Finding the biaxial strain in the (111) plane at which SrO (rock salt) reaches a target in-plane stress

For SrO (rock salt), where does the in-plane stress hit 0.9 GPa, to within 0.2 GPa, as we vary the biaxial strain in the (111) plane? We find out with PET-MAD-S 1.6+D3(BJ) in UPET 0.3.1. What we have to work with is a fixed set of settings, namely -1, -0.5, +0.5 and +1 %.

We start at −0.5 %, which gives −1.0 GPa.

The value so far is too low, and since more stretching needs more tensile stress, the next setting to try is +0.5 %, which gives 0.8 GPa.

This lands close enough to 0.9 GPa, so we are done after two runs.